Goal: find the pressure at which the volume per atom of InAs (zinc blende) reaches 26.3 Å³, within 0.1 Å³. We run PBEsol calculations in VASP. The setup allows runs at 0, 1.5, 3 and 4.5 GPa and at no other settings.

Starting point 0 GPa. Result: 28.3 Å³. The value so far is too high. Since pressure lowers the volume per atom, the next run moves to 3 GPa, which gives 26.9 Å³. From the last two runs a straight line gives roughly 4.3 GPa. We take 4.5 GPa as the nearest setting. Result: 26.4 Å³. This is within the tolerance, so the search stops here.